The aim here is to find the biaxial strain in the (001) plane at which ScAlN2 (P4/nmm) has a Debye temperature of 923.6 K, within 3.0 K, using PBEsol calculations in Quantum ESPRESSO. Runs are possible at 0, +0.8, +1.6 and +2.4 % and at no other setting.

The search begins with a run at 0 %. The result is 982.8 K. The first run used a setting at the end of the available range, and its result was too high. Only settings on one side therefore remain, and the next to try is +0.8 %, which gives 965.8 K.

The last two runs, joined by a straight line, point to about +2.79 %. Running at the nearest available setting, +2.4 %, gives 925.3 K. This meets the target of 923.6 K within the tolerance, which concludes the search.